## Search for a given band gap among crystals that contain hafnium

The aim is to identify, among 9 crystals that contain hafnium, a crystal whose band gap is 2.22 eV within 0.10 eV. Calculations with PBEsol in PySCF are performed on one candidate at a time. The crystal structures used in these calculations had previously been relaxed with PBE.

The mean atomic mass of each candidate is already known and is listed in the following table.

| candidate | structure | mean atomic mass (u) |
|---|---|---|
| Ca2ZrHfS6 | R3 | 54.2 |
| HfC | WC type | 95.3 |
| Hf2Ag | Cmcm | 155.0 |
| BaSrHf2O6 | Cmmm | 67.8 |
| HfS2 | I-42d | 80.9 |
| HfWN2 | P-6m2 | 97.6 |
| HfSi | Cmmm | 103.3 |
| HfSe2 | P2_1/c | 112.1 |
| SrHfO3 | cubic perovskite | 62.8 |

The choice of candidates rests on earlier findings for crystals that contain hafnium, according to which their mean atomic masses and band gaps mostly vary in opposite directions. For Hf2Ag, the first candidate, the band gap is found to be 0.00 eV. This result is too low, so a crystal with a lower mean atomic mass is taken next: HfSe2, whose mean atomic mass is 112.1 u. It gives 0.48 eV. As the result is too low, HfS2 is chosen next, its mean atomic mass of 80.9 u being lower. It produces 2.27 eV. Accordingly, this is the crystal sought, and no further candidates need to be examined.